A value of the share of Al replaced by B is looked for at which the heat capacity at 300 K of AlN (wurtzite) lies within 0.30 J/(K·mol of atoms) of 8.43 J/(K·mol of atoms). The calculations are done in UPET with PET-OMAD-S. Runs are restricted to a fixed set of settings, namely 0, 16.7, 66.7, 83.3 and 100 %.

The search is started at 16.7 %, where 14.61 J/(K·mol of atoms) is obtained. Since the value is too high and the right direction is not yet known, a second run is made at 83.3 %. This gives 10.16 J/(K·mol of atoms). The target has not yet been reached, although the last step went the right way. A run further on, at 100 %, gives 8.51 J/(K·mol of atoms). The difference from the target, 8.43 J/(K·mol of atoms), is now within the tolerance, so the search can be ended.